## Target density within crystals of two elements: candidate search

The density is calculated with AM05 in SIESTA 5.4.2 for one candidate at a time, until one of 11 crystals of two elements gives 7.16 g/cm³ within 0.20 g/cm³.

The candidates are listed with their known mean atomic mass.

```
candidate,structure,mean atomic mass (u)
GeSn3,I-42d,107
InAg,P-3m1,111
TiAl,WC type,37
CsF,rock salt,76
SiO2,P3_121,20
InSb,wurtzite,118
Mo5Si3,I4/mcm,71
AlSb,Pa-3,74
Au2Se,Pn-3m,158
CdS,rock salt,72
ScAl,CsCl type,36
```

For crystals of two elements, earlier calculations indicate that the density is mostly higher where the mean atomic mass is higher. Candidates are selected with this in mind.

A density of 3.82 g/cm³ is obtained for TiAl, the first candidate. Too low. A higher mean atomic mass is chosen next, that of GeSn3 (107 u), which yields 7.03 g/cm³. A value of 7.03 g/cm³ is obtained for GeSn3, meeting the target of 7.16 g/cm³. Two runs were needed in total.